Finding the strain along [001] under uniaxial stress at which Al4SbAs2P (Pm) reaches a target volume per atom

Using PBEsol in VASP, we look for the strain along [001] under uniaxial stress that brings the volume per atom of Al4SbAs2P (Pm) to 23.669 Å³, within 0.010 Å³. We're limited here, because the only settings available for a run are -0.75, 0, +0.75 and +1.5 %.

The first run is at 0 %, and it comes out at 23.763 Å³. What we have so far is too high. Physics helps here: stretching a crystal usually gives it more volume. Following that, the next setting is −0.75 %, and it gives 23.673 Å³. That is within the tolerance of the target, so the search stops here.